Picking a crystal with a set formation energy from crystals that contain hafnium

To find a crystal among 14 crystals that contain hafnium with a formation energy of -3.03 eV/atom (within 0.10 eV/atom), I calculated candidates one at a time using LDA in Quantum ESPRESSO.

Each candidate's mean atomic mass is already available and listed here.

| candidate | mean atomic mass (u) |
|---|---|
| HfTaVN3 (P3m1) | 75.4 |
| HfVO4 (Pmc2_1) | 48.9 |
| ZrHfN2 (P4/mmm) | 74.4 |
| ZrHfSiB (P4/mmm) | 77.2 |
| HfTa3Si4 (Pmma) | 104.2 |
| Zr4HfCN4 (R-3m) | 61.1 |
| HfTaAl4 (F-43m) | 77.9 |
| Hf3MoN4 (Imm2) | 85.9 |
| HfTiMoO6 (P3m1) | 46.5 |
| HfTi2CN2 (P-3m1) | 52.4 |
| HfSn2Pb3O9 (Cmmm) | 78.8 |
| ScHfNi4Si4 (Cmmm) | 57.1 |
| HfPbS3 (Pnma) | 96.4 |
| HfTiO4 (P-42_1m) | 48.4 |

To pick the next candidate, it helps that earlier results for crystals that contain hafnium show the formation energy mostly rising with the mean atomic mass: a higher mean atomic mass tends to mean a higher formation energy.

I began with HfTaAl4 and got a formation energy of -0.32 eV/atom.

Since the result is above the target, I picked HfTiMoO6, with a lower mean atomic mass of 46.5 u, and got -3.03 eV/atom.

This crystal matches -3.03 eV/atom within tolerance, which ends the search.